This section concerns the strain along [1-100] under uniaxial stress needed for the volume per atom of AlInAs2 (R3m) to reach 26.4 Å³, within a tolerance of 0.1 Å³. I ran SevenNet-l3i5 calculations in SevenNet at successive settings. Calculations can be carried out only at the following settings: -1.5, 0, +1.5 and +3 %.

The initial calculation at 0 % resulted in 26.6 Å³. The value obtained so far was too high. Since stretching a crystal usually gives it more volume, I chose −1.5 % as the next setting, which gave 26.4 Å³. The result agrees with the target within the tolerance, and the search was complete after two runs.